To find the biaxial strain in the (001) plane for which the mean nearest-neighbour distance of AlGaSbAs (Pmm2) equals 2.4936 Å within 0.0010 Å, we run a series of SevenNet-0+D3(BJ) calculations in SevenNet 0.13.0. Runs are only possible at the following settings: -3, -2, -1 and 0 %.

At 0 %, the starting point, the result is 2.5165 Å. So far the value is too high. Since stretching a crystal usually moves its atoms apart, the next run moves to the side that this points to, with -1 %, and gives 2.5084 Å. A linear estimate from the last two results puts the target near -2.8 %. We therefore run at -3 %, the closest available setting, and obtain 2.4929 Å. Since this lies within the tolerance, no further runs are needed.